## Choice of biaxial strain in the (0001) plane for a target strain normal to the plane of Zr3Hf2CN4 (R-3m)

Runs with PET-MAD-S 1.6 in UPET determine at which biaxial strain in the (0001) plane the strain normal to the plane of Zr3Hf2CN4 (R-3m) comes to -0.627 %, within 0.080 %. Calculations are available only at -1, -0.5, +0.5 and +1 %.

The run at +0.5 % comes first and gives -0.386 %.

The result so far is too high. The search continues on the side indicated by the fact that a crystal that is stretched in a plane usually gets thinner across it, with +1 % giving -0.763 %. None of the available settings meets the target. The results for +0.5 % and +1 %, which are neighbours, enclose -0.627 % but both lie outside the tolerance. Of the two, +1 % is closer, with -0.763 %. Linear interpolation gives an estimate of about +0.82 %.